# Selecting a crystal from crystals of space group Cmmm by its longitudinal speed of sound

The aim of this numerical experiment is to find, among 11 crystals of space group Cmmm, one whose longitudinal speed of sound is 8.39 km/s within 0.20 km/s. The longitudinal speed of sound is calculated with PET-MAD-S 1.6 in UPET, one candidate at a time. For every candidate the mean atomic mass is known in advance, and it is given in the table below.

```
candidate  mean atomic mass (u)
TiSO4                      24.0
W2MoS9                     62.7
HfTiW2O8                   60.2
W2MoSe9                    97.9
Ti2Nb2CN3                  41.9
W2MoO9                     50.6
Zn6Te5Se                   92.4
TiSi                       38.0
Mo2P3F3                    42.7
Y2PF3                      44.3
V4C3                       34.3
```

The choice of candidate follows a trend seen in earlier results for crystals of space group Cmmm: where the mean atomic mass is higher, the longitudinal speed of sound is mostly lower. The calculation for Zn6Te5Se, the first candidate, yields 3.73 km/s. This is too low, so the next candidate should have a lower mean atomic mass. We choose TiSO4, whose mean atomic mass is 24.0 u, and obtain 8.43 km/s. That agrees with the target of 8.39 km/s closely enough, so this is the crystal in question, and the search stops.